For ScTaO4 (P-1), the strain along [100] under uniaxial stress was sought at which the volume per atom equals 10.804 Å³ to within 0.004 Å³, using Quantum ESPRESSO 7.5 with PBEsol. No settings other than 0, +0.5, +1 and +1.5 % are accessible in the calculations.

The search was started at +1 %, where a value of 10.831 Å³ was obtained.

Because stretching a crystal usually gives it more volume, a result that is too high indicates on which side the next setting lies. 0 % was therefore run, giving 10.776 Å³.

From a straight line through the last two points, the target is expected at approximately +0.51 %, so the nearest available setting, +0.5 %, was used next, giving 10.803 Å³.

The target of 10.804 Å³ is thereby met within the tolerance, and the search was stopped.

The following table collects every run described in this section, ordered as they were made.

\begin{tabular}{lr}
\hline
strain (\%) & volume per atom (Å³) \\
\hline
1 & 10.831 \\
0 & 10.776 \\
0.5 & 10.803 \\
\hline
\end{tabular}